Determination of the strain along [001] under uniaxial stress at which GeSn5N8 (F-43m) attains a target mean nearest-neighbour distance

The strain along [001] under uniaxial stress at which the mean nearest-neighbour distance of GeSn5N8 (F-43m) reaches 2.080 Å, within 0.001 Å, was sought by calculations at the PET-OMat-S level with UPET 0.3.1. The accessible settings are restricted to -3, -1.5, 0, +1.5 and +3 %, and no runs are possible at any other value.

The search was started at 0 %. The result was 2.077 Å. So far the result is too low. It is known that stretching a crystal usually moves its atoms apart. Accordingly, +3 % is chosen as the next setting, and 2.084 Å is obtained. A straight line through the last two runs reaches the target at about +1.3 %. The nearest available setting, +1.5 %, was used next and gave 2.080 Å. The tolerance is met, and the search is concluded with three runs in total.